### Which of the crystals with the wurtzite structure reaches a chosen minimum direct gap

The task is to find, among 11 crystals with the wurtzite structure, a crystal with a minimum direct gap of 6.210 eV within 0.200 eV. We use HSE06 in VASP and treat the candidates one by one. We take the crystal structures from relaxations carried out beforehand with PBEsol. The table below gives the known mean atomic mass of each candidate.

<table>
<tr><th>candidate</th><th>mean atomic mass (u)</th></tr>
<tr><td>AlSb</td><td>74</td></tr>
<tr><td>CuCl</td><td>49</td></tr>
<tr><td>BeO</td><td>13</td></tr>
<tr><td>InP</td><td>73</td></tr>
<tr><td>GaP</td><td>50</td></tr>
<tr><td>LiI</td><td>67</td></tr>
<tr><td>AlP</td><td>29</td></tr>
<tr><td>BP</td><td>21</td></tr>
<tr><td>ZnTe</td><td>96</td></tr>
<tr><td>ZnO</td><td>41</td></tr>
<tr><td>AlN</td><td>20</td></tr>
</table>

The choice of the next candidate follows a trend seen in earlier results for crystals with the wurtzite structure: a higher mean atomic mass mostly comes with a smaller minimum direct gap.

We take ZnO first and obtain a minimum direct gap of 2.510 eV. This result is too low, so we turn to a crystal with a lower mean atomic mass: BeO, whose mean atomic mass is 13 u. It gives 9.517 eV. From a linear estimate through the last two points, the target requires a mean atomic mass near 26 u. The nearest remaining candidate is AlP, at 29 u, which gives 3.235 eV. Drawing a straight line through the two latest results, we expect the target at a mean atomic mass of roughly 21 u. BP, with 21 u, lies nearest among the rest. It yields 3.635 eV. We are below the target and move to AlN, whose mean atomic mass of 20 u is lower. This gives 5.554 eV. This search does not reach its target of 6.210 eV. After five runs, the results and the guiding rule confine the mean atomic mass of the wanted crystal to values between 13 u and 20 u, a range that no untried candidate occupies. The value nearest to it is 5.554 eV, obtained for AlN.